## The thickness of a film with (001) faces at which CdO (rock salt) reaches a target mean nearest-neighbour distance

We sought the thickness of a film with (001) faces at which the mean nearest-neighbour distance of CdO (rock salt) reaches 2.3447 Å, within 0.0004 Å, using PBEsol calculations in Quantum ESPRESSO. The calculations are limited to 4.7, 7.1, 9.4 and 11.8 Å.

The starting point was 4.7 Å, which gave 2.3364 Å.

At the end of the range, the first run fell short of the target. This leaves only settings on one side as candidates. We therefore turn to 7.1 Å. It gives 2.3420 Å.

The last change moved toward the target but fell short. A run further on, at 9.4 Å, gave 2.3435 Å.

The last run approached the target but did not reach it. The next run, further along at 11.8 Å, yielded 2.3449 Å.

This lies within the tolerance of the target value. No further runs are needed.